# Search for a specified bulk modulus among crystals of space group Fm-3m

The objective is to find, among 8 crystals of space group Fm-3m, a crystal whose bulk modulus is 6 GPa within 1 GPa. Each candidate is calculated separately with PBEsol in GPAW. The following table summarises the volume per atom of the candidates, taken from earlier calculations.

| candidate | volume per atom (Å³) |
|---|---|
| Li3As | 14.3 |
| K2NaInF6 | 15.8 |
| Rb2WCl6 | 26.3 |
| Ba2YTaO6 | 14.9 |
| CsBa3 | 65.3 |
| Cs2NaInF6 | 17.5 |
| BaCa3 | 44.1 |
| Rb2NaInF6 | 16.3 |

Among crystals of space group Fm-3m, a larger volume per atom has in earlier results mostly gone with a lower bulk modulus. The choice of candidates is guided accordingly.

The first candidate is BaCa3, whose bulk modulus comes out as 15 GPa.

Since the result exceeds the target, the next candidate should have a larger volume per atom. This is CsBa3 (65.3 Å³), which gives 6 GPa.

This crystal meets the target of 6 GPa within the tolerance and is the one sought.